The question was at which biaxial strain in the (0001) plane the in-plane stress of GaCuS2 (R-3m) reaches 5.460 GPa, to within 0.600 GPa. I've tried to answer it with r2SCAN calculations in GPAW 26.7.0. The calculations can only be run at -3, -1.5, +1.5 and +3 %.

To begin with I did a run at +1.5 % and got 2.904 GPa. Because more stretching needs more tensile stress, a value that is too low tells you which side of the range to search. I therefore went to +3 % and got 5.509 GPa. That falls within the tolerance, so no further runs were needed. Exactly 5.460 GPa would, by interpolation between the runs, correspond to about +2.97 %.